To find the biaxial strain in the (100) plane at which BaSrTi2O6 (Pm) has a volume per atom of 12.524 Å³, within 0.020 Å³, a series of PBEsol calculations was run in VASP. Runs can be performed at 0, +0.8, +1.6 and +2.4 %, and at no settings in between.

A first calculation at 0 % returns 12.318 Å³. At this point the result is too low. It is known that stretching a crystal usually gives it more volume. This points the search toward +1.6 %, where the value is 12.517 Å³. That value is close enough to the target of 12.524 Å³, and no further runs are needed.